**Memo: maximum zone-centre phonon frequency without LO shift requirement and candidate selection among crystals of space group Imm2 that contain nitrogen**

Target: a maximum zone-centre phonon frequency without LO shift of 394.4 cm⁻¹, within 10.0 cm⁻¹, among 9 crystals of space group Imm2 that contain nitrogen. Each candidate is calculated in turn with PET-OMat-S in UPET. From earlier calculations, the bulk modulus of each candidate is:

```
candidate,bulk modulus (GPa)
Ga2InSbN2,76.98
HfTiVN3,250.83
Si2Ge3SnN8,221.09
AlGa2N3,175.25
In7As2P3N2,65.24
HfTi4C2N3,254.45
GaFe2N3,180.21
In5AsP3N,62.80
Hf2VCN2,245.02
```

Among crystals of space group Imm2 that contain nitrogen, a higher bulk modulus has mostly gone with a higher maximum zone-centre phonon frequency without LO shift in earlier results, and the search uses this as a guide.

A first calculation for AlGa2N3 returns 686.6 cm⁻¹. Too high. Moving to a lower bulk modulus, the next candidate is In5AsP3N (62.80 GPa), which gives 384.6 cm⁻¹. The crystal meets the requirement, so no further candidates are checked. Total: two runs.